Which of 9 sheets that contain sulfur has an electron affinity of 3.3 eV, within 0.1 eV? The electron affinity is calculated with PBE+D3 in CP2K, one candidate at a time. A separate relaxation with PBE+D3(BJ) gave the crystal structures used here.

The following table lists the band gap of the candidates. All values come from earlier calculations.

| candidate | form | band gap (eV) |
|---|---|---|
| SnSeS | 3 layers | 0.80 |
| SiS2 | 2 layers | 3.18 |
| SnS2 | single layer | 1.55 |
| GaS | turned 180°, S over Ga | 2.09 |
| As2S3 | 2 layers | 1.73 |
| CaBiS2F | single layer | 0.72 |
| Ga2SeS | single layer | 2.19 |
| In2S3 | 3 layers | 0.68 |
| GaInS2 | 2 layers | 1.52 |

Earlier results for sheets that contain sulfur show that those with a larger band gap mostly have a smaller electron affinity. This guides the choice of candidate.

GaS is calculated first. It gives 3.9 eV. Too high. The next candidate should have a larger band gap. Ga2SeS, at 2.19 eV, gives 3.8 eV. The result is too high. We turn to a larger band gap and choose SiS2 (3.18 eV). It yields 3.3 eV. The crystal matches the target within the tolerance. The search ends.